Search over pressure for the volume per atom of Hf2TeSe2S (P3m1)

Question: at which pressure does the volume per atom of Hf2TeSe2S (P3m1) reach 23.712 Å³, within 0.050 Å³? The answer is obtained from PBE+D3(BJ) calculations in VASP. Calculations are available only at 0, 0.5, 1, 1.5 and 2 GPa.

Run 1: 0 GPa, result 24.518 Å³. The result is too high. The next setting, 0.5 GPa, was taken on the side indicated by the fact that pressure lowers the volume per atom. It gave 24.166 Å³. A straight line through the last two runs reaches the target at about 1.14 GPa. The nearest available setting is 1 GPa, which gives 23.859 Å³.

A further step in the same direction, to 2 GPa, gives 23.335 Å³. A straight line through the last two results puts the target near 1.28 GPa. At 1.5 GPa, the nearest setting available, the value is 23.585 Å³. The search ends without a match. Settings 1 GPa and 1.5 GPa are neighbours and their results enclose 23.712 Å³, yet both fall outside the tolerance. Closest: 1.5 GPa, 23.585 Å³. Interpolated setting for the target: about 1.27 GPa.